To find the strain along [010] under uniaxial stress at which the uniaxial stress of CrB (Cmcm) comes to -9.196 GPa (within 1.000 GPa), I ran PET-OMat-S calculations in UPET. Runs were only possible at -2, -1, +1 and +2 %, so the answer is limited to those points.

The first run, at -2 %, gives -11.446 GPa.

Here the physics helps: more stretching needs more tensile stress. With the current value too low, the search moves to -1 %, giving -5.600 GPa. The search ends without a match. Results for -2 % and -1 % bracket -9.196 GPa, yet both miss the tolerance. Of the two, -2 % is closer (-11.446 GPa). A linear estimate puts the target at about -1.6 %.